**Finding the biaxial strain in the (001) plane at which CdTe (zinc blende) has the wanted density**

The question for CdTe (zinc blende) is at which biaxial strain in the (001) plane its density reaches 6.011 g/cm³, within 0.010 g/cm³. We answer it with Stillinger-Weber calculations in LAMMPS 22 Jul 2025. The setup allows runs at -2.4, -1.2, 0, +1.2 and +2.4 % only, and nothing in between.

Our first calculation was done at 0 %. It gives 5.864 g/cm³.

Our current value was too low. Physics helps here: stretching a crystal usually lowers its density. That fixes the side of the next setting, −2.4 %, and the run there gave 6.009 g/cm³. This lies close enough to the target value of 6.011 g/cm³, so no further runs are needed.